From a set of 15 films that contain nickel, a crystal with a density of states near the Fermi level of 0.498 states/eV per atom (tolerance 0.030 states/eV per atom) is sought. The calculations are carried out with PBEsol in Quantum ESPRESSO, for one candidate at a time.

Earlier calculations provide the mean nearest-neighbour distance for every candidate, as given in the following table.

| candidate | crystal structure | film | mean nearest-neighbour distance (Å) |
|---|---|---|---|
| NiMo2(101) | I4/mcm | 7.4 Å | 2.4139 |
| NiCu2Pt(010) | C2/m | 6.6 Å | 2.4619 |
| YNi2B2C(100) | I4/mmm | 3.5 Å | 1.7972 |
| LaNi2As2(100) | P4/nmm | 6.3 Å | 2.4723 |
| NiGe(11-20) | R-3m | 5.6 Å | 2.3622 |
| NiCuRu2(11-20) | R-3m | 6.5 Å | 2.4680 |
| Ni2SiGe(010) | P2_1/m | 6.8 Å | 2.2675 |
| NiAu(001) | C2/m | 17.1 Å | 2.5261 |
| MnFeNi2(001) | – | 9 Å, Mn at the surface | 2.4437 |
| Al4NiRu(11-20) | R-3m | 4.0 Å | 2.3851 |
| Ti4Ni3Cu2(111) | – | 10 Å, Cu at the surface | 2.3727 |
| Al2Ni(001) | – | 12 Å, Ni at the surface | 2.5329 |
| TiBe2Ni3(110) | – | 11 Å, Ti at the surface | 2.2419 |
| NiPtSiGe(100) | Pmn2_1 | 7.0 Å | 2.3289 |
| NiSi(001) | – | 8 Å, Ni at the surface | 2.2532 |

In earlier results for films that contain nickel, those with a larger mean nearest-neighbour distance have, for the most part, a higher density of states near the Fermi level. The selection of candidates takes this into account.

The initial calculation, for NiAu(001), returns 1.264 states/eV per atom. That is too high, so the next candidate has a smaller mean nearest-neighbour distance: TiBe2Ni3(110), at 2.2419 Å. It gives 0.710 states/eV per atom. With the value too high, YNi2B2C(100) is chosen next for its smaller mean nearest-neighbour distance of 1.7972 Å. The calculation returns 0.513 states/eV per atom. This is close enough to the target of 0.498 states/eV per atom, and the search concludes with this crystal after three runs.